We want to find the pressure at which the mean nearest-neighbour distance of Pb5Te4S (I4/mmm) reaches 3.1154 Å, within 0.0040 Å. To answer this, we run PBE calculations in CP2K 2026.2. Calculations can be run only at the settings 0, 1, 2, 3 and 4 GPa.

At 0 GPa, the first calculation yields 3.1541 Å. The result is too high. Physics helps with the next choice here: pressure usually brings the atoms closer together. Following this, we move to 1 GPa, which gives 3.1335 Å. Fitting a straight line to the last two points, we expect the target at roughly 1.9 GPa. The closest available choice, 2 GPa, yields 3.1145 Å. That lies close enough to the target of 3.1154 Å, and the search is complete after three runs.

Let us collect the runs from this section in one table, keeping the order in which they were done.

| pressure (GPa) | mean nearest-neighbour distance (Å) |
|---|---|
| 0 | 3.1541 |
| 1 | 3.1335 |
| 2 | 3.1145 |